Finding the biaxial strain in the (001) plane that gives LaNbSi2O8 (I-4m2) the minimum direct gap I want

To find the biaxial strain in the (001) plane at which LaNbSi2O8 (I-4m2) has a minimum direct gap of 4.987 eV (within 0.006 eV), I ran a series of PBE0@PBE calculations with GPAW. The geometries used here come from an earlier relaxation with PBE. Only 0, +0.75, +1.5 and +2.25 % are available as settings for the runs.

At 0 %, the first result is 5.111 eV. The first run used the setting at the very end of the range, and its result was too high, so the search continued with the settings on the only side left, beginning with +1.5 %. It gave 5.049 eV. The change was in the right direction, though not enough of it, so the next run continues to +2.25 %. The result is 4.985 eV. That meets the target within the tolerance, so we can stop here. Between the runs, an interpolation puts the exact value of 4.987 eV at roughly +2.227 %.